Searching among crystals of space group R3m for a prescribed volume per atom

To identify which of 8 crystals of space group R3m reaches a volume per atom of 29.58 Å³ within 0.60 Å³, the volume per atom is calculated candidate by candidate with LDA as implemented in Quantum ESPRESSO.

The following table gives the mean atomic mass of every candidate, which is known in advance.

| candidate | mean atomic mass (u) |
|---|---|
| CsRbIn2Br3F3 | 74 |
| HfNbC | 94 |
| ZrHfAl4C5 | 40 |
| ZrNbC | 65 |
| TiNbC | 51 |
| SiC | 20 |
| Al3InSb4 | 85 |
| MnCd4S5 | 66 |

Earlier results indicate that, within crystals of space group R3m, the volume per atom mostly rises with the mean atomic mass: those with a higher mean atomic mass have a larger volume per atom. The search was directed on this basis.

Calculation of CsRbIn2Br3F3 as the first candidate yields 25.43 Å³. The result lies below the target. Accordingly, Al3InSb4, whose mean atomic mass of 85 u is higher, is calculated next and gives 29.61 Å³. This crystal is therefore the one that was sought, and the search was concluded after two runs.